Target: a change in volume per atom of −1.3 % for Ti4CN3 (Pm-3m), within 0.2 %. The pressure is varied, and each run is calculated with GFN1-xTB in tblite. Calculations are available only at 2.5, 5, 7.5 and 10 GPa.

The first run, at 5 GPa, gives −1.9 %. This is too low, and one run does not show which way to go. A second run at 10 GPa gives −3.7 %. A straight line through the last two runs reaches the target at about 3.3 GPa. The nearest available setting, 2.5 GPa, gives −1.0 %. With the target of −1.3 % falling between the results for the neighbouring settings 2.5 GPa and 5 GPa, and neither within tolerance, the search ends without a match. The best available setting is 2.5 GPa, giving −1.0 %. The target would be reached at about 3.3 GPa on a straight line between the two.